We ask at which biaxial strain in the (010) plane the strain normal to the plane of ScAlIn2O6 (Cm) reaches −1.355 %, within 0.100 %, and answer this with LDA calculations in the unnamed code. Runs are available at -2, -1, +1 and +2 % and at no other settings.

The first run, at −2 %, gives 1.521 %. The value so far is too high. Since a crystal that is stretched in a plane usually gets thinner across it, the next run moved to +1 %, which gave −0.673 %. The linear estimate based on the last two runs is about +1.9 %. Running at +2 %, the nearest setting on offer, gives −1.300 %. That result lies within the tolerance, and no further runs were needed. The search took three runs in total.